At which share of S replaced by Se does the lattice parameter a of BiSbS3 (R3m) come to 4.0386 Å, within a tolerance of 0.0070 Å? Calculations with PET-OMat-S+D3(BJ), carried out in UPET, are used to answer this. Runs were possible at 0, 33.3, 66.7 and 100 % only, and the discussion below is confined to these settings.

At 0 %, the initial calculation yields a value of 3.9469 Å. With the initial run placed at the end of the range and its result lying below the target, every remaining candidate setting lies on a single side. Of these, 33.3 % is taken next, and it gives 3.9941 Å. A linear estimate based on the last two runs places the target near 65 %. The closest setting that can be used is 66.7 %, and there the result is 4.0357 Å. This is sufficiently close to the target value of 4.0386 Å, and the search ends here.